**Volume per atom of VRh2Sn (I4/mmm) as a function of biaxial strain in the (001) plane**

The search described here concerns the biaxial strain in the (001) plane at which the volume per atom of VRh2Sn (I4/mmm) attains 15.324 Å³, allowing a deviation of 0.010 Å³. It relies on calculations with r2SCAN, run in GPAW. For this purpose, computations are limited to the values -0.5, 0, +0.5 and +1 %.

The starting point is 0 %, which gives 15.369 Å³.

It is known that stretching a crystal usually gives it more volume. As the value at this stage is too high, the search proceeds to -0.5 %, which gives 15.297 Å³.

The target of 15.324 Å³ is bracketed by the results for -0.5 % and 0 %, which are neighbours among the available settings, and neither is within the tolerance. The setting -0.5 % comes nearest, with 15.297 Å³, and a straight-line interpolation suggests that the target corresponds to about -0.31 %.